Matching a wanted density in Nb4AsP3 (C2) by changing the biaxial strain in the (010) plane

For Nb4AsP3 (C2), I look for the biaxial strain in the (010) plane at which the density comes to 7.034 g/cm³, within 0.009 g/cm³, using PBEsol in VASP 6.6.1. Keep in mind that the setup allows 0, +0.75, +1.5 and +2.25 % and nothing else.

My first run is at +1.5 %. It gives 6.914 g/cm³.

So far the value comes out too low. I choose +0.75 % next because stretching a crystal usually lowers its density, and it gives 6.972 g/cm³.

Going by a straight line through the last two points, the target lies at about −0.05 %. So I take 0 %, the nearest setting, which gives 7.028 g/cm³.

That result is close enough to 7.034 g/cm³, and the search ends after three runs.